# The volume per atom as a selection criterion for crystals with the rock-salt structure

Target: a volume per atom of 27.63 Å³, within 1.00 Å³, among 14 crystals with the rock-salt structure. Method: revPBE+D3(BJ) in the unnamed plane-wave code, one candidate per run. As a guide, the mean atomic mass of each candidate, already known, is listed in the following table.

```
candidate  mean atomic mass (u)
RbBr                       82.7
HfC                        95.3
SnSb                      120.2
MgO                        20.2
LiCl                       21.2
LaTe                      133.3
SnSe                       98.8
LaP                        84.9
ZrS                        61.6
KI                         83.0
NbC                        52.5
HgS                       116.3
YSb                       105.3
AlN                        20.5
```

The choice of candidates is guided by a trend seen in earlier results for crystals with the rock-salt structure: where the mean atomic mass is higher, the volume per atom is mostly larger as well.

1. We start with AlN. Its volume per atom comes out as 8.12 Å³.
2. The value is too low. We move to a higher mean atomic mass and take LaP (84.9 u), which gives 26.51 Å³.
3. The value is too low, so the search turns to a higher mean atomic mass: SnSe, at 98.8 u, gives 26.22 Å³.
4. The result for SnSe moved away from the target, against the rule of thumb, so the mean atomic mass is not all that counts. The search continues. Since the value is too low, the next crystal should have a higher mean atomic mass. The choice is HgS, at 116.3 u, and it yields 20.36 Å³.
5. This runs against the rule of thumb: the result for HgS lies further from the target. The mean atomic mass is therefore not the only thing that matters, and the search proceeds. Because the last result falls short of the target, LaTe is taken next for its higher mean atomic mass of 133.3 u. Its result is 32.39 Å³.
6. From the last two points, a straight line suggests a mean atomic mass of about 126.6 u. Among those left, SnSb is closest at 120.2 u. Its result is 27.81 Å³.

This value satisfies the tolerance, and the search among the crystals stops with this one.